A maximum zone-centre phonon frequency without LO shift of 187.57 cm⁻¹, within 20.00 cm⁻¹, is looked for among 12 crystals that contain arsenic. Candidates are calculated singly with PET-OMat-S in UPET 0.3.1.

The bulk modulus of each candidate, known from earlier calculations, is listed in the table below.

```
candidate,structure,bulk modulus (GPa)
CaMgAsBr,Pmm2,23.4
Ru2PbAs2H2O10,C2/m,86.2
MgMn6Ga3As3,P-6m2,120.3
Al4BSb2As3,R3m,60.0
Al3Ga2As2P3,R3m,72.5
Al3Ga2Sb2As3,R3m,53.9
AlGa3SbAs3,P3m1,53.3
K4CdAsP,R3m,15.3
RbSr3AsSe2,P4/mmm,27.9
LaInAs,I4_1md,43.5
KNa2As,Heusler,19.7
InB2AsP2,P3m1,94.6
```

Among crystals that contain arsenic, a higher bulk modulus has mostly been found together with a higher maximum zone-centre phonon frequency without LO shift in earlier results. The choice of the next candidate was guided by this.

A first calculation for KNa2As yields 153.29 cm⁻¹. Since the value is too low, a higher bulk modulus is looked for. RbSr3AsSe2 (27.9 GPa) is chosen and gives 177.99 cm⁻¹. The search is complete at this point. The crystal sought is this one, found after two runs.